**The biaxial strain in the (001) plane that gives NbSi2 (Cmcm) a chosen density**

The task is to find a biaxial strain in the (001) plane for NbSi2 (Cmcm). At that biaxial strain in the (001) plane, the density should be 5.550 g/cm³, within 0.020 g/cm³. Calculations with r2SCAN in the unnamed plane-wave code answer this. The settings at which a calculation may be performed are restricted to -1.2, 0, +1.2 and +2.4 %.

The first run is at +2.4 %. It gives 5.313 g/cm³. So far the result was too low. It is known that stretching a crystal usually lowers its density. That pointed to 0 % as the next setting. The run gave 5.496 g/cm³.

Draw a straight line through the last two results. It meets the target near -0.7 %. The closest setting is -1.2 %, which gives 5.588 g/cm³. Here the search stops without success. The results for -1.2 % and 0 % lie on either side of 5.550 g/cm³. No setting sits between these two. Neither result falls within the tolerance. Of the two, -1.2 % is closer, giving 5.588 g/cm³. A linear estimate places the target near -0.7 %.